The runs below search 12 crystals that contain sulfur for one whose mean nearest-neighbour distance is 2.42 Å, allowing 0.01 Å either way. Each run covers one candidate and uses LDA in the unnamed code.

Below, the candidates are listed with their mean atomic mass, which did not need to be calculated for the search.

```
candidate,structure,mean atomic mass (u)
NbMoSe2S2,P-6m2,68.49
MgCd2Hg2Te3S2,Cm,109.72
InBiSO2,I4mm,77.57
ReMoSe2S2,P3m1,84.04
Ru2SbS,Pmm2,88.99
Ge2Pb2Te3S3,Cm,103.86
SrCuSO,Pm,49.81
MnNiS2,P4/mmm,44.44
SnSeS,P3m1,76.58
LiLaSO,P4/nmm,48.48
In2S3,R-3,65.16
MnNiS2,Fd-3m,44.44
```

Within crystals that contain sulfur, previous results show a link between the two properties: a higher mean atomic mass mostly means a larger mean nearest-neighbour distance. The next candidate is chosen with this in mind.

The search begins with InBiSO2, which gives 2.36 Å. Too low, so the next choice is Ru2SbS, whose mean atomic mass is higher (88.99 u). The result is 2.42 Å. This crystal meets the target of 2.42 Å, which ends the search.